Crystals of space group P-62m: search by electronic permittivity

We search 10 crystals of space group P-62m for one with an electronic permittivity of 2.85, within 0.03, and calculate each candidate in turn with r2SCAN in the unnamed plane-wave code.

For each candidate, we already know the minimum direct gap from previous calculations. The table collects these values.

| candidate | minimum direct gap (eV) |
|---|---|
| SrF2 | 7.7 |
| ThCs2F6 | 7.1 |
| Ca2PH3O6 | 2.1 |
| Ca2H3NO6 | 3.9 |
| BaF2 | 7.1 |
| CaF2 | 7.9 |
| ThK2F6 | 7.3 |
| Mg6SeS5 | 3.9 |
| ThRb2F6 | 7.2 |
| ThNa2F6 | 7.4 |

Among crystals of space group P-62m, a larger minimum direct gap mostly goes with a lower electronic permittivity, according to earlier results. This guides which candidate we try.

For CaF2, the first candidate, we get 2.35. The result is too low. Next comes ThCs2F6, whose minimum direct gap is smaller at 7.1 eV, and it yields 2.41. This is too low, so we move to a crystal with a smaller minimum direct gap: Ca2H3NO6, with 3.9 eV. It gives 2.83. The search therefore ends with this crystal as the one we are looking for.